## Searching point defects in crystals that contain silicon for a target substitution energy

The target is a substitution energy of 6.4 eV, within 0.3 eV, and the candidates are 12 point defects in crystals that contain silicon. Calculations with HSE06 in the unnamed plane-wave code are run for one candidate after another. Earlier calculations provide the change in volume per atom for every candidate, as shown in the following table.

```
candidate   crystal structure                      defect  change in volume (%)
Ca2SiO4                I4/mmm   S-doped, cell of 35 atoms                  6.15
SiN2                     Pa-3  Zn-doped, cell of 48 atoms                  1.46
NbWSi2C4                 P3m1   N-doped, cell of 32 atoms                 -0.57
TiCoSi                  P-62m  Fe-doped, cell of 27 atoms                  0.06
Mg2Pd3Si                 R-3m  Al-doped, cell of 24 atoms                  0.83
ZnCu2SiS4              Pmn2_1  In-doped, cell of 32 atoms                  2.65
Ti6SiGe2                P-62m  Sb-doped, cell of 54 atoms                  1.18
HfNi2Si2               I4/mmm  Ge-doped, cell of 45 atoms                  0.45
Hf2Ni2Si3                Cmcm  Ge-doped, cell of 28 atoms                  0.61
CaAl8Au4Si               P4mm  Ag-doped, cell of 28 atoms                  0.34
Cu2HgSiTe4              I-42m  Zn-doped, cell of 40 atoms                 -0.92
BaCuSi2P3              P2_1/m  Pb-doped, cell of 28 atoms                  3.76
```

The choice of candidates is guided by earlier results for point defects in crystals that contain silicon: there, a larger change in volume per atom mostly comes with a higher substitution energy.

For the first candidate, Pb-doped BaCuSi2P3, the calculation gives 1.8 eV. Since the value is too low, a candidate with a larger change in volume per atom is chosen next. This is S-doped Ca2SiO4, whose change in volume per atom is 6.15 %, and its result is 6.3 eV. This value matches 6.4 eV within the tolerance, so this crystal is the one that was looked for.